# Searching crystals of space group I-42d for a wanted refractive index at 193 nm

We have 11 crystals of space group I-42d to choose from. We want one with a refractive index at 193 nm of 1.41, give or take 0.05. Each candidate is calculated in turn with PBEsol in VASP. The table below lists the band gap for every candidate, taken from earlier calculations.

```
candidate  band gap (eV)
InAgSe2            0.000
CuBSe2             1.356
AlCuS2             1.764
CdSiAs2            0.580
ScAgS2             1.625
GeSnP2             0.000
CuBS2              1.634
Zn2SiO4            2.715
MgPbP2             0.417
BeGeP2             0.743
MgGeP2             1.292
```

We can lean on earlier results for crystals of space group I-42d. In those, crystals with a larger band gap mostly had a higher refractive index at 193 nm. The choice follows this trend.

Our first calculation is for AlCuS2. It gives 3.20. Too high. The next candidate should have a smaller band gap. We choose GeSnP2, whose band gap is 0.000 eV, and get 0.97. Draw a straight line through the last two results. It reaches the target near a band gap of 0.348 eV. The closest remaining candidate is MgPbP2 (0.417 eV), and it gives 1.36. That is close enough to 1.41. This crystal is the one we wanted.